Target: a band gap of 3.55 eV within 0.02 eV for SiO2 (P4_12_12). Variable: thickness of a film with (001) faces. Calculations: PBE, CP2K 2026.2. Restriction: the setting is limited to 5.3, 7.1, 8.9 and 10.7 Å.

Run 1 (7.1 Å): 3.44 eV.
The value is too low. One run does not give the direction, so a second run follows at 8.9 Å: 3.50 eV.
Continuing in the same direction, to 10.7 Å: 3.56 eV.
This is within the tolerance, and the search ends.